# Effective electron mass of Ge3Sn3N8 (Imm2) versus share of Ge replaced by Si: search for a target value

We search for the share of Ge replaced by Si that brings the effective electron mass of Ge3Sn3N8 (Imm2) to 0.19 mₑ, within 0.02 mₑ, using PBEsol calculations in VASP. Only the settings 0, 33.3, 66.7 and 100 % are accessible to the calculations.

The first run, at 66.7 %, gives 0.25 mₑ. Too high, and the direction is not yet known. A probe at 100 % gives 0.26 mₑ.

That step led away from the target. Reversing to 33.3 % gives 0.16 mₑ. Settings 33.3 % and 66.7 % are neighbours, and their results lie on either side of the target, 0.19 mₑ. Neither is within tolerance, so no setting qualifies. The closest result is 0.16 mₑ, for 33.3 %, and a straight line between the two reaches the target at about 44 %.